For LuVIn (Fmm2), which biaxial strain in the (010) plane gives a volume per atom of 20.80 Å³, to within 0.04 Å³? Calculations with PBEsol, run in the unnamed code, will tell us. The runs are restricted to -1.5, -0.75, 0, +0.75 and +1.5 %, and no other settings can be used.

At 0 %, the first calculation gives 20.60 Å³. Our value is too low. It is known that stretching a crystal usually gives it more volume, so the search continues with +0.75 %. This gives 20.82 Å³. This is within the tolerance, so the search stops here. An interpolation between the runs suggests that the value would be exactly 20.80 Å³ at roughly +0.682 %.